For HfN (NiAs type), the mean nearest-neighbour distance depends on strain along [0001] under uniaxial stress. The aim is a value of 2.246 Å, within 0.001 Å. The calculations are done with HISS in the unnamed code. The settings at which a calculation may be performed are restricted to -2.25, -1.5, -0.75 and 0 %.

At 0 %, the first run yields 2.258 Å.

So far the result was too high. It is known that stretching a crystal usually moves its atoms apart. That pointed to −1.5 % as the next setting. The run gave 2.250 Å.

A linear estimate puts the target near −2.25 %. The nearest setting available is −2.25 %. There the result is 2.246 Å.

The value is close enough to the target. No further runs are needed.